## Tuning the density of AsPO4 (Pnma) by biaxial strain in the (100) plane

Using rev-vdW-DF2 in VASP, we search for the biaxial strain in the (100) plane that gives AsPO4 (Pnma) a density of 3.87 g/cm³, within 0.01 g/cm³. The settings available for the runs were -3, -2, -1 and 0 %, and no others.

The first run, at 0 %, gives 3.75 g/cm³. The value so far is too low. Since stretching a crystal usually lowers its density, the next setting should lie on the side that corrects this, so we try -1 %, which gives 3.79 g/cm³. Drawing a straight line through the last two results, we expect the target at about -3.0 %. The nearest setting we can use is -3 %. It gives 3.87 g/cm³. That is close enough to the target of 3.87 g/cm³, and the search stops after three runs.